The task is to find which of 11 crystals that contain germanium reaches a density of 7.2 g/cm³ ±0.2 g/cm³. Candidates are run one by one with PBEsol in the unnamed code. The mean atomic mass is already known for each candidate:

| candidate | mean atomic mass (u) |
|---|---|
| TaSiGe (Cm) | 93.89 |
| ScGeBiTe2S2 (Pmm2) | 92.27 |
| SiGe2SnC4 (I2_12_12_1) | 42.51 |
| Co5PdSi5Ge (Pmm2) | 51.18 |
| MnPdGe (P-62m) | 78.00 |
| Hf3Ge3N8 (Imm2) | 61.82 |
| TiTaGe2 (P4mm) | 93.52 |
| GeSe2 (Pa-3) | 76.86 |
| Si6GeSnC4 (P1) | 33.99 |
| SiGe (Pmma) | 50.36 |
| Ni3PdSi3Ge (Pm) | 54.92 |

For crystals that contain germanium, previous calculations show mean atomic mass and density mostly rising together: a higher mean atomic mass, a higher density. The choice follows from that.

1. TaSiGe goes first and gives a density of 10.3 g/cm³.
2. Since the value is too high, the next candidate is Hf3Ge3N8, whose mean atomic mass is lower (61.82 u). Result: 8.6 g/cm³.
3. Linear estimate: the target sits at a mean atomic mass near 35.41 u. Of the remaining candidates, Si6GeSnC4 (33.99 u) is closest, giving 4.2 g/cm³.
4. A straight line through the last two results puts the target at a mean atomic mass of about 52.97 u. Closest among those left is Co5PdSi5Ge (51.18 u), which gives 7.3 g/cm³.

It matches 7.2 g/cm³, which ends the search after four runs.